Using PBE in VASP, I searched for the biaxial strain in the (010) plane at which Ag2Te (P2_1/c) has a volume per atom of 23.605 Å³, within 0.020 Å³. Settings other than -0.8, 0, +0.8 and +1.6 % could not be run, so only those values are covered.

Starting at 0 %, the result is 23.449 Å³. Given that stretching a crystal usually gives it more volume and that the result is too low, +1.6 % is next. That run returned 23.783 Å³. The last two results, joined by a straight line, hit the target at roughly +0.75 %. So next is +0.8 %, giving 23.616 Å³. That matches 23.605 Å³ within tolerance, so the search is done.

All runs in one place, in the order they were done:

| strain (%) | volume per atom (Å³) |
|---|---|
| 0 | 23.449 |
| 1.6 | 23.783 |
| 0.8 | 23.616 |